A survey of films that contain indium in search of a wanted surface energy

To find a crystal among 14 films that contain indium whose surface energy is 0.96 J/m², within 0.04 J/m², we run PBEsol calculations in VASP 6.6.1 for one candidate at a time. Earlier calculations provide the mean nearest-neighbour distance of each candidate, and we list these values here.

```
candidate,crystal structure,film,mean nearest-neighbour distance (Å)
GaIn2(010),Fmmm,11.9 Å,2.992
AlIn2Sb2As(11-20),P3m1,8.9 Å,2.650
GaInN2(11-20),R-3m,4.7 Å,2.133
Li2InNi(110),F-43m,6.5 Å,2.551
LuIn3(111),Cu3Au type,5.2 Å,3.018
AlGaInAs3(100),Imm2,4.1 Å,2.439
InAlN2(100),Pmn2_1,9.9 Å,1.918
YSc2InN4(100),I4/mmm,9.3 Å,2.221
AlIn2As3(010),Imm2,6.3 Å,2.541
Ga3In2As5(11-20),R3m,6.2 Å,2.499
GaInAs2(100),Pmn2_1,12.4 Å,2.485
Al2InP3(010),Imm2,11.9 Å,2.376
Al4InAs3P2(11-20),R3m,8.0 Å,2.405
TaInSe2(11-20),P-6m2,5.1 Å,2.644
```

Since earlier results for films that contain indium show that a larger mean nearest-neighbour distance mostly goes with a lower surface energy, this trend serves as a guide in the search. We begin with AlGaInAs3(100), which gives 0.56 J/m². The result is too low. Following the rule of thumb, we pick GaInN2(11-20), which has a smaller mean nearest-neighbour distance of 2.133 Å, and obtain 1.82 J/m². Joining the two most recent results by a straight line, the target should lie at a mean nearest-neighbour distance of roughly 2.342 Å. We therefore try Al2InP3(010) (2.376 Å) and obtain 0.98 J/m². Al2InP3(010) meets the target with 0.98 J/m², after three runs in total.